Which of the crystals that contain bismuth meets a target volume per atom?

This study searches 12 crystals that contain bismuth for a volume per atom of 33.1 Å³ within 0.7 Å³. Each candidate is evaluated in turn with MACE-MPA-0+D3(BJ) as implemented in MACE.

Known values of the mean atomic mass for all candidates are summarised as follows.

```
candidate            mean atomic mass (u)
BiS2 (C2/m)                          91.0
Bi2Sb2Te3Se3 (C2/m)                 128.1
CdBiBrO2 (P2_1/m)                    86.7
BiI (C2/m)                          167.9
Nb2BiSbCl16 (C2)                     54.2
Bi4Te3S3 (R3m)                      131.5
Bi4TeSe4O (Cm)                      129.5
BiAsN2F2 (C2/c)                      58.3
Na3Bi (P6_3/mmc)                     69.5
AlBiO3 (P4mm)                        56.8
BiSbS3 (Cm)                          85.4
BiSbTe3 (P3m1)                      142.7
```

Among crystals that contain bismuth, previous calculations show that a higher mean atomic mass generally accompanies a larger volume per atom. The selection is informed by this correlation. The search starts with Bi2Sb2Te3Se3, yielding 30.1 Å³. Since the result lies below the target, the next candidate should have a higher mean atomic mass. The choice is BiSbTe3 (142.7 u), giving 32.7 Å³. The result agrees with 33.1 Å³ within the tolerance, so this crystal is the one sought.